### Determination of the thickness of a film with (110) faces at which RuSi (CsCl type) attains a prescribed surface energy

Calculations with PBEsol, performed with Quantum ESPRESSO 7.5, are used to establish at which thickness of a film with (110) faces the surface energy of RuSi (CsCl type) comes to 2.133 J/m² within 0.010 J/m². The settings open to calculation are restricted to 4.1, 6.2, 8.2 and 10.3 Å.

At 10.3 Å, the first run yields 1.940 J/m². A value that is too low was obtained in the first run, which used the end point of the range of settings. The remaining settings all lie on one side of it, and 8.2 Å is taken next. It gives 1.968 J/m². A further step in the same direction is needed, and the run at 4.1 Å gives 2.132 J/m². The tolerance is thereby met, and no further runs are needed.